Objective: find the pressure at which the band gap of H4CSN2 (Pmc2_1) reaches 3.50 eV within 0.02 eV. Each run is an r2SCAN+D3(BJ)-ATM calculation in the unnamed plane-wave code. Runs are available only at the following settings: 0, 1, 2 and 4 GPa.

The first run is made at 0 GPa and gives 3.70 eV. First run: boundary setting, value too high. Consequently only one direction is open. The next run, with 2 GPa, returns 3.51 eV. The tolerance is met. No further runs are made.